For WTeS (Cm), I searched for the strain along [100] under uniaxial stress that brings the volume per atom to 20.124 Å³ ± 0.020 Å³. All runs used PET-OMAD-S+D3(BJ) in UPET. Calculations can be carried out at -2.4, -1.6, -0.8 and 0 % and at no other setting.

The first run, at 0 %, gave 20.255 Å³.

The value so far is too high. Since stretching a crystal usually gives it more volume, I moved to −0.8 %, which gave 20.119 Å³.

The result lies within the tolerance of the target, so no further runs are needed.

I estimate by interpolation that exactly 20.124 Å³ is reached at about −0.771 %.